Search over biaxial strain in the (0001) plane for a specified density of BeO (wurtzite)

Using LDA in ABINIT, runs on BeO (wurtzite) are made at several values of biaxial strain in the (0001) plane until the density comes to 3.16 g/cm³, within 0.01 g/cm³. The accessible settings are limited to -1, -0.5, 0, +0.5 and +1 %, and the answer is therefore confined to these values.

The series began at 0 %, with a result of 3.13 g/cm³. Given that stretching a crystal usually lowers its density, a value that is too low indicates on which side the next setting should lie. Accordingly, -1 % was chosen and gave 3.18 g/cm³. A straight line through the last two runs reaches the target at about -0.60 %. The nearest available setting, -0.5 %, gave 3.16 g/cm³. The result agrees with the target of 3.16 g/cm³ within the tolerance, so no further runs are needed. The search took three runs.